For YNbO4 (Cmmm), the pressure that brings the band gap to 2.68 eV within 0.01 eV was sought through calculations with r2SCAN in Quantum ESPRESSO 7.5. Before the present calculations, all structures had been relaxed using PBE. No settings other than 0, 2.5, 5 and 7.5 GPa can be used in the calculations.

The calculation at 5 GPa, the first of the series, gave 2.74 eV.

As the value was too high and the direction of change was not yet known, a second run was made at 7.5 GPa. It gave 2.77 eV.

A straight line through the last two runs reaches the target at about 0.0 GPa. The nearest available setting, 0 GPa, gave 2.68 eV.

The target of 2.68 eV was thus met within the tolerance, and no further runs were made.